# Finding the pressure that gives Ti2Al12WMo (I4/mmm) the wanted volume per atom

Let's find which pressure brings the volume per atom of Ti2Al12WMo (I4/mmm) to 14.8 Å³, within 0.1 Å³. The calculations use PBEsol in VASP. Runs exist for 0, 3, 6 and 9 GPa. Those are the only settings we can pick from.

We start at 0 GPa and get 15.1 Å³.

The value so far is too high. We know that pressure lowers the volume per atom, so the next setting should lie on the side that corrects this. That points to 6 GPa, which gives 14.5 Å³.

Using a straight line through the two latest runs, we'd expect the target at about 3.0 GPa. We run the nearest setting, 3 GPa, and get 14.8 Å³.

That is within the tolerance, so the search ends here, after three runs.